For Si5SnC6 (P3m1), the biaxial strain in the (0001) plane is sought at which the mean nearest-neighbour distance equals 1.8993 Å within 0.0010 Å. The search uses MACE-MPA-0 as implemented in MACE 0.3.16. Runs may be carried out at -2.4, -1.2, 0, +1.2 and +2.4 %, and at no other settings.

A first calculation at 0 % returns 1.9115 Å. The value so far is too high. Since stretching a crystal usually moves its atoms apart, the next setting lies on the side this indicates, and -1.2 % gives 1.9079 Å. The change was in the right direction but too small. A run further along, at -2.4 %, gives 1.8993 Å. This is within tolerance of the target, so the search ends here.